Finding a crystal with a given effective hole mass among single layers that contain selenium

Among 14 single layers that contain selenium, I searched for one whose effective hole mass is 0.151 mₑ to within 0.020 mₑ. Each candidate was calculated separately with LDA in SIESTA.

The minimum direct gap of each candidate is known from earlier calculations and is listed below.

| candidate | minimum direct gap (eV) |
|---|---|
| WSe2 | 1.8 |
| Sc2TeSe2 | 1.3 |
| HfPtSe3S | 0.7 |
| GeSe | 1.0 |
| Zr3TeSeS4 | 1.0 |
| GeSn2Se3S3 | 0.5 |
| HfSeS | 1.4 |
| PtSnSe2S2 | 1.4 |
| Hf3TeSeS4 | 1.2 |
| ZrHfSe4 | 0.4 |
| In4Te2SeS | 1.5 |
| MoSe2 | 1.6 |
| Al2SeS | 2.6 |
| WMoSe4 | 1.6 |

For single layers that contain selenium, earlier results show that a larger minimum direct gap mostly goes with a larger effective hole mass, and I choose the next candidate on that basis.

I began with GeSn2Se3S3, whose effective hole mass I calculated as 0.544 mₑ. Since the value exceeds the target, I took ZrHfSe4, whose minimum direct gap is smaller at 0.4 eV. The result was 0.155 mₑ. This is the crystal the search was meant to find, and no further candidates need checking.